Searching crystals that contain sodium for a given effective electron mass

Here we look for a crystal among 12 crystals that contain sodium with an effective electron mass of 0.463 mₑ, within 0.020 mₑ, calculating the effective electron mass with PBEsol in Quantum ESPRESSO candidate by candidate. From earlier calculations, the candidates have the following values of band gap.

```
candidate      structure  band gap (eV)
NaLiMg2F6           Amm2           6.91
Na2CdS2             Ibam           1.69
NaLiHf4Bi2O12         Pm           3.45
Na8Se3O            Pm-3m           1.59
CsNa2CuTe2          P4mm           0.46
NaLiS2          P6_3/mmc           0.82
Cs3NaCl4           Pm-3m           4.07
NaLaSO            P4/nmm           3.14
K5NaSe3            P-62m           1.16
NaZn2TlF6           Pmm2           3.72
Na2TeBr6           Fm-3m           1.66
Cs3NaF4            Pm-3m           4.43
```

For crystals that contain sodium, earlier results point to a simple pattern: the band gap and the effective electron mass tend to rise together. A larger band gap mostly means a larger effective electron mass, and the choice follows from that.

The search starts with CsNa2CuTe2, which gives 0.128 mₑ. To bring the value up, a crystal with a larger band gap is needed. NaLiHf4Bi2O12, with a band gap of 3.45 eV, gives 0.876 mₑ. From a straight line through the last two points, the target corresponds to a band gap of roughly 1.80 eV. Among the remaining crystals, Na2CdS2 with 1.69 eV comes closest. It gives 0.232 mₑ. The value falls short, so the search turns to NaLaSO, whose band gap is larger at 3.14 eV. Its result is 0.463 mₑ. So this is the crystal in question, and the search stops after four runs.